### Tuning the shear strain between [11-20] and [0001] to reach a chosen band gap in Ga3AsP2 (P3m1)

Here is the question. At which shear strain between [11-20] and [0001] does the band gap of Ga3AsP2 (P3m1) reach 1.09 eV, within 0.01 eV? We answer it with PBE+D3(BJ) calculations in GPAW. Before these calculations, the crystal structures had been relaxed. The method for that was PBEsol. Nothing between the listed points is computed. The available settings are 0, +1.5, +3 and +4.5 %.

At 0 %, the first run gives 1.31 eV. With the extreme setting yielding an excessive value in the first run, the remaining candidates all lie on a single side. The subsequent calculation at +3 % returns 1.19 eV. Draw a straight line through the last two runs. It hits the target at about +5.5 %. The nearest setting we can use is +4.5 %, and it gives 1.08 eV. That result falls inside the tolerance. The search ends here, with three runs in total.

Every run described above is in the next table. The rows follow the order of the runs.

```
strain (%)	band gap (eV)
0	1.31
3	1.19
4.5	1.08
```